# Determination of the strain along a shortest lattice vector under uniaxial stress that gives Pb2SeS (single layer) a specified band gap

The aim is to determine at which strain along a shortest lattice vector under uniaxial stress the band gap of Pb2SeS (single layer) reaches 0.86 eV, within 0.04 eV. This is addressed with calculations at the LDA level in CP2K. Calculations are available only at 0, +1, +2 and +4 %.

The first run, at 0 %, gives 1.20 eV.
A value that is too high at the very edge of the range leaves only one direction open. Accordingly, +2 % is tried next, with a result of 0.97 eV.
Since the previous step went the right way but fell short, the next setting lies further on, at +4 %. It gives 0.77 eV.
Although 0.86 eV lies between the results for +2 % and +4 %, which are adjacent among the available settings, both results lie outside the tolerance. The best available setting is therefore +4 %, with 0.77 eV. Linear interpolation between the two gives approximately +3.1 % as the point where the target would be met.